## Finding the share of Sc replaced by Al that gives YSc4N5 (Immm) the band gap we want

At what share of Sc replaced by Al does the band gap of YSc4N5 (Immm) reach 0.9 eV, to within 0.1 eV? In this example we answer that question with PBEsol calculations in VASP 6.6.1. We are limited to a fixed set of settings here, namely 0, 25, 50, 75 and 100 %, so no other values can be chosen.

We begin at 25 %, which gives 0.2 eV. We are below the target, and we cannot tell from one result which way to go. A run at 50 % gives 0.4 eV.

The last step went the right way but not far enough, so we go further, to 100 %. This gives 1.5 eV. Using a linear estimate based on the last two runs, the target should lie at about 73 %. We try 75 %, the nearest available setting, which gives 0.9 eV. That falls within the tolerance, and the search is complete.

Here, in order, is the full list of runs that we have just worked through.

| share replaced (%) | band gap (eV) |
|---|---|
| 25 | 0.2 |
| 50 | 0.4 |
| 100 | 1.5 |
| 75 | 0.9 |